### Adjustment of share of Zr replaced by Hf toward a set volume per atom for ZrAl3 (I4/mmm)

The target was a volume per atom of 17.19 Å³ for ZrAl3 (I4/mmm), within 0.01 Å³, reached by varying the share of Zr replaced by Hf. The calculations used PBE in SIESTA. Runs were possible only at 0, 25, 50, 75 and 100 %.

The first run, at 25 %, gave 17.39 Å³. One run above the target left the direction open, so the next was made at 50 %. It gave 17.32 Å³. A straight line through the last two runs reached the target at about 96 %. The nearest available setting, 100 %, gave 17.19 Å³. The tolerance was met at this point, and the search for 17.19 Å³ was complete.